# The mean nearest-neighbour distance of MgSe (wurtzite) as a function of strain along [11-20] under uniaxial stress: locating the target

This part of the work searches over strain along [11-20] under uniaxial stress for MgSe (wurtzite) until its mean nearest-neighbour distance matches 2.566 Å to within 0.001 Å, using HSE06 calculations in VASP. The available settings are -2.25, -1.5, -0.75 and 0 %, and nothing in between can be run.

First up is the run at -0.75 %, which gives 2.570 Å.

Our current value is too high, and stretching a crystal usually moves its atoms apart. That tells us which side to search, so the next setting was -2.25 %, giving 2.562 Å.

From the last two points, a straight line hits the target at roughly -1.50 %. The closest setting on offer is -1.5 %, with a result of 2.566 Å.

That is within the tolerance, so the search ends here after three runs.